# Selection among crystals that contain zirconium by maximum zone-centre phonon frequency without LO shift

Among 10 crystals that contain zirconium, one with a maximum zone-centre phonon frequency without LO shift of 703.3 cm⁻¹, within 10.0 cm⁻¹, is sought. Calculations use PET-OMat-S in UPET 0.3.1, one candidate per run.

For each candidate, mean nearest-neighbour distance is already available from earlier calculations:

| candidate | structure | mean nearest-neighbour distance (Å) |
|---|---|---|
| Zr2HfNi3 | Amm2 | 2.644 |
| Zr3HfN4 | P-6m2 | 2.288 |
| ZrNbMo2Si4 | Pmmm | 2.554 |
| Zr3HfAl2C2 | P3m1 | 2.475 |
| ZrSiO4 | F-43m | 1.689 |
| ZrO | rock salt | 2.302 |
| Zr2Hf3C4N | Cm | 2.306 |
| ZrTi9Ge6 | Amm2 | 2.607 |
| Ba2ZrMnO6 | P4/mmm | 2.187 |
| ZrTi3Si3Ge | Pm | 2.539 |

Earlier results for crystals that contain zirconium show that a larger mean nearest-neighbour distance mostly goes with a lower maximum zone-centre phonon frequency without LO shift. This guides the choice among crystals that contain zirconium.

Starting with ZrO, the calculated maximum zone-centre phonon frequency without LO shift is 384.8 cm⁻¹. The result is below the target, so the next candidate has a smaller mean nearest-neighbour distance: ZrSiO4, at 1.689 Å. It gives 1039.6 cm⁻¹. To bring the value down, a crystal with a larger mean nearest-neighbour distance is taken: Ba2ZrMnO6, at 2.187 Å. Its result is 627.2 cm⁻¹. Search closed without a match. The results so far and the search rule place the wanted crystal at a mean nearest-neighbour distance between 1.689 Å and 2.187 Å. None of the untried candidates falls in that interval. Closest result: Ba2ZrMnO6, at 627.2 cm⁻¹.